The question is which strain along [1-100] under uniaxial stress brings the density of SiGe (wurtzite) to 3.85 g/cm³, within 0.01 g/cm³. It is answered with PBE in VASP. Values are available at -2, -1, 0, +1 and +2 %. Other settings have no entries.

The first run, at 0 %, gives 3.82 g/cm³. So far the result is too low. We know that stretching a crystal usually lowers its density. This points to -1 %, which gives 3.85 g/cm³. The target is met within the tolerance. The search ends after two runs.